Selecting from films with (10-10) faces on the basis of ionisation energy

To find which of 14 films with (10-10) faces reaches an ionisation energy of 5.063 eV within 0.100 eV, calculations with PBE0@PBE in GPAW 26.7.0 are made candidate by candidate. All structures had first been relaxed with PBEsol. The band gap of each candidate is known from earlier calculations and is listed below.

```
candidate        crystal structure                     film  band gap (eV)
AlInO3(10-10)             P6_3/mmc                    5.6 Å          3.900
GaN(10-10)                       –   8 Å, Ga at the surface          3.557
AlP(10-10)                wurtzite                   13.4 Å          3.145
Pb3Te2Se(10-10)              P-3m1                   15.5 Å          1.549
CdS(10-10)                wurtzite                    7.2 Å          3.240
BN(10-10)                        –    9 Å, B at the surface          5.953
AlGa2N3(10-10)                   –   8 Å, Al at the surface          3.738
MgS(10-10)                  P6_3mc                    3.5 Å          5.282
Mg6Te5Se(10-10)              P-3m1                    7.1 Å          2.366
Ga2SbAs(10-10)                   –   8 Å, As at the surface          1.928
Cd4Se3S(10-10)                   –   15 Å, S at the surface          2.569
BaCl2(10-10)                 P-62m                   13.8 Å          6.849
SrLi4P2(10-10)                R-3m                    6.1 Å          1.346
CdSe(10-10)                      –  15 Å, Se at the surface          2.475
```

Since earlier results for films with (10-10) faces show a larger band gap mostly going with a higher ionisation energy, the candidates are chosen accordingly.

For CdSe(10-10), the first candidate, the result is 6.600 eV. Since the result is too high, the next candidate has a smaller band gap. This is SrLi4P2(10-10), at 1.346 eV, and it gives 3.811 eV. On a straight line through the two latest results, the target lies near a band gap of 1.853 eV. Among the remaining candidates, Ga2SbAs(10-10) (1.928 eV) is closest and yields 5.754 eV. Linear estimation from the last two results suggests a band gap of about 1.721 eV. Nearest among those left is Pb3Te2Se(10-10), with 1.549 eV, which gives 5.144 eV. Since this is within the tolerance of the target value, this crystal is the one that was looked for, found after four runs.